Target: a mean nearest-neighbour distance of 2.5887 Å for TaVGe4 (Pmc2_1), within 0.0005 Å. Variable: strain along [001] under uniaxial stress. Method: r2SCAN in GPAW. The available settings are limited to -1, 0, +1 and +2 %.

The first run, at 0 %, gives 2.5917 Å. Stretching a crystal usually moves its atoms apart. With the value too high, the next run uses −1 % and gives 2.5889 Å. This meets the target of 2.5887 Å within tolerance, so no further runs are needed.